**Searching crystals of two elements for a crystal with a wanted density**

This search covers 12 crystals of two elements and targets a density of 6.031 g/cm³ within 0.200 g/cm³. The density is calculated for each candidate in turn, with PBEsol+U in VASP 6.6.1. Each candidate's mean atomic mass is already available, as shown below.

| candidate | structure | mean atomic mass (u) |
|---|---|---|
| FeO | R-3m | 35.9 |
| TiAl | CsCl type | 37.4 |
| MgO | rock salt | 20.2 |
| HgS | wurtzite | 116.3 |
| SrCa | P4/mmm | 63.8 |
| TiO2 | P4_2/mnm | 26.6 |
| ZrO2 | fluorite | 41.1 |
| MoO2 | rutile | 42.6 |
| PbS | P6_3/mmc | 119.6 |
| CdAg | CsCl type | 110.1 |
| MnTe | R-3m | 91.3 |
| CdS | wurtzite | 72.2 |

Since earlier results for crystals of two elements mostly pair a higher mean atomic mass with a higher density, we choose candidates accordingly.

Our first calculation, for HgS, yields 7.568 g/cm³.

The result is above the target. Next is MnTe, with a lower mean atomic mass of 91.3 u, giving 6.125 g/cm³.

With this result the crystal meets the target of 6.031 g/cm³, and we stop after two runs.